The task is to find the share of Te replaced by Se that brings the lattice parameter c of Te (P3_121) to 5.20 Å, within 0.02 Å. Each run is an rVV10 calculation in the unnamed plane-wave code. Only the settings 0, 33.3, 50, 91.7 and 100 % are open to us.

At 33.3 %, the first run yields 5.73 Å. Too high so far. We cannot yet tell which way to move. The second run, at 0 %, yields 6.01 Å. Draw a straight line through the last two results. It meets the target near 96.3 %. We run the nearest setting, 100 %, and get 5.19 Å. That result is close enough to the target of 5.20 Å. The search stops here.